This search seeks the biaxial strain in its plane at which the band gap of MgZnSn6O8 (single layer) equals 2.42 eV within 0.03 eV, computed with PBEsol in VASP 6.6.1. Calculations are available only at 0, +1, +2 and +4 %.

We begin at 0 % and obtain 2.63 eV. The first run, at an extreme setting, gave a value too high, so only settings on one side remain. +2 % is next and gives 2.49 eV. The direction is right, the step too small. At +4 %, further on, the result is 2.33 eV. The search ends without a match. The target of 2.42 eV falls between the results for +2 % and +4 %, adjacent settings, yet neither is within tolerance. The nearest is +2 % (2.49 eV). Interpolating linearly, the target would be reached at about +2.9 %.